This search concerned the pressure needed for Ni2PtSi2Ge (Pmm2) to reach a lattice parameter c of 14.61 Å, within 0.01 Å. The lattice parameter c was calculated with PBE, using CP2K 2026.2. The calculations were restricted to the settings 0, 4, 8 and 16 GPa, and no other values were accessible.

The first run, at 0 GPa, gave 14.65 Å. The result up to this point had been too high. As pressure usually shortens the lattice parameters, 4 GPa lay on the side that should correct this, and it gave 14.59 Å. For 0 GPa and 4 GPa, two neighbouring settings, the results enclosed the target of 14.61 Å without either coming within the tolerance. I therefore recorded 4 GPa as the closest, with 14.59 Å. Along a straight line between the two results, the target was reached at about 2.7 GPa.